**Finding the biaxial strain in its plane that gives In2SeS (single layer) a specified minimum direct gap**

The task is to find the biaxial strain in its plane at which the minimum direct gap of In2SeS (single layer) reaches 2.86 eV, within 0.03 eV. This is answered by calculations with HSE06 in VASP 6.6.1. The structures entering these calculations were taken from an earlier relaxation with PBEsol. Runs are possible at -1.2, 0, +1.2 and +2.4 %, and at no intermediate or other setting.

Starting at 0 %, the calculation gives 2.81 eV. The result lies below the target, and one run alone does not indicate the direction of change. A second run at −1.2 % gives 2.88 eV. The target is thus met within the tolerance, and the search concludes after two runs. Interpolated between the runs, the value 2.86 eV itself lies at about −0.86 %.